Finding the biaxial strain in the (110) plane that gives FeCo6Pt (P4/mmm) a chosen strain normal to the plane

Calculations with PBEsol in GPAW are used to find the biaxial strain in the (110) plane at which FeCo6Pt (P4/mmm) has a strain normal to the plane of 1.11 %. A deviation of up to 0.10 % is accepted. A run can be set up at -1.5, -0.75, +0.75 and +1.5 %, but not at any other setting.

Starting at +1.5 %, the calculation gives −1.02 %. So far the result is too low. It is known that a crystal that is stretched in a plane usually gets thinner across it. This points to −0.75 % as the next setting, which gives 0.54 %. A straight line through the last two runs reaches the target at about −1.57 %. The nearest available setting is −1.5 %, which gives 1.14 %. That lies within the tolerance around the target of 1.11 %. The search stops here.